## Determination of the biaxial strain in the (0001) plane at which WTe2 (P6_3/mmc) attains a target density

The question addressed was at which biaxial strain in the (0001) plane the density of WTe2 (P6_3/mmc) attains 10.20 g/cm³, within 0.03 g/cm³. It was answered by rev-vdW-DF2 calculations performed with VASP. No runs can be carried out except at -4.5, -3, -1.5 and 0 %.

At -3 %, a value of 9.99 g/cm³ was obtained in the first run. A value that is too low has been obtained up to this point. Since stretching a crystal usually lowers its density, the setting -4.5 % is selected next, and the result is 10.22 g/cm³. This lies within the tolerance, and the search is ended. An exact value of 10.20 g/cm³ would, by interpolation between the runs, correspond to about -4.37 %.